The task is to find which of 11 crystals that contain zinc has an effective electron mass of 0.155 mₑ, within 0.010 mₑ. We shall calculate the effective electron mass with PBE in SIESTA 5.4.2, taking one candidate after another. These calculations start from crystal structures that had been relaxed with another method, namely LDA. From earlier calculations we already know the minimum direct gap of each candidate:

| candidate | minimum direct gap (eV) |
|---|---|
| Mg7ZnO8 (Cmmm) | 4.406 |
| Zn5CdHg2Se8 (Pm) | 0.674 |
| Zn5Hg3S8 (Pm) | 1.117 |
| MgZnO2 (P3m1) | 1.821 |
| Zn2CdHg2Te5 (Cm) | 0.574 |
| ZnPbS2 (R3m) | 1.546 |
| Mg3Zn2O5 (C2/m) | 3.245 |
| Zn5CdHg2Te8 (Pm) | 0.828 |
| ZnCd6S7 (I-4m2) | 1.507 |
| Zn5CdHg2S8 (Pm) | 1.352 |
| ScZnAlO4 (R3m) | 3.572 |

Earlier results for crystals that contain zinc show that those with a larger minimum direct gap mostly have a larger effective electron mass. We use this to guide our choice. First, Zn5CdHg2Se8: the calculation gives 0.076 mₑ. Since the value is too low, we look for a larger minimum direct gap. Zn5CdHg2S8 has 1.352 eV, and its result is 0.154 mₑ. The result is near enough to 0.155 mₑ, and this crystal is the one we wanted.